The aim is to find the share of Se replaced by S at which InSe (single layer) has a band gap of 1.83 eV, to within 0.02 eV. The runs use vdW-DF-C09 in SIESTA. We can only run the calculations at 0, 25, 50, 75 and 100 %.

We start at 100 % and get 2.00 eV. The value from the first run, made at the extreme setting, is too high. With only one direction left, we take 50 % next. The result is 1.82 eV. That is within the tolerance, and the search ends after two runs.